**A prescribed volume per atom for SnSbF (P-6m2) and the pressure required to reach it**

Calculations with LDA, performed with SIESTA, are used to establish at which pressure the volume per atom of SnSbF (P-6m2) comes to 19.2 Å³ within 0.1 Å³. The settings open to calculation are restricted to 0, 2, 4 and 8 GPa.

At 4 GPa, the first run yields 18.8 Å³. The value obtained so far is too low. Since pressure lowers the volume per atom, the next run is made at 2 GPa, which gives 19.2 Å³. Since this falls within the tolerance, the search is complete, two runs having been made.